**Screening crystals of space group P-6m2 by density**

Which of 10 crystals of space group P-6m2 has a density of 11.79 g/cm³, within 0.30 g/cm³? The density is calculated with PBEsol in the unnamed code, one candidate at a time.

Candidates with their known mean atomic mass:

| candidate | mean atomic mass (u) |
|---|---|
| ZrHf5 | 163.9 |
| WMo2C3 | 68.6 |
| WMoC2 | 76.0 |
| Mn2ZnCoGe2 | 63.2 |
| Ta2VN3 | 75.8 |
| Ca2SeS | 47.8 |
| CdAgN | 78.1 |
| TiNi6Si4 | 46.6 |
| KCaLuH6 | 28.9 |
| Pb6SeS5 | 123.5 |

In earlier results for crystals of space group P-6m2, mean atomic mass and density mostly rise together. A candidate with a higher mean atomic mass is therefore expected to have a higher density.

1. Ta2VN3 comes first. Its density is 12.66 g/cm³.
2. Since the value is too high, Mn2ZnCoGe2 is tried next for its lower mean atomic mass of 63.2 u. It gives 8.35 g/cm³.
3. That is too low, so the next candidate has a higher mean atomic mass: WMo2C3, at 68.6 u. It gives 11.17 g/cm³.

The search stops here. Judging by the results and the rule that guided the search, a crystal with 11.79 g/cm³ should have a mean atomic mass from 68.6 u to 75.8 u. No candidate still untried has a mean atomic mass in that window. The closest was WMo2C3, with 11.17 g/cm³.